### Cs2LiInCl6 (R-3m): lattice parameter c controlled by share of Cs replaced by Rb

To locate the share of Cs replaced by Rb that brings the lattice parameter c of Cs2LiInCl6 (R-3m) to 36.7650 Å (tolerance 0.0200 Å), we carried out a series of SevenNet-0 calculations with SevenNet. Calculations are available only at the following settings: 0, 25, 50, 75 and 100 %.

The search started at 100 % with a result of 36.5791 Å.

A value below the target at the limiting setting restricted the search to the settings on the opposite side. Accordingly, 75 % was chosen for the second run, and it gave 36.6952 Å.

Drawing a straight line through the two most recent runs gives an estimate of about 60 %. The nearest setting available is 50 %, which yields 36.7648 Å.

With the target of 36.7650 Å reproduced within the tolerance, the search is complete.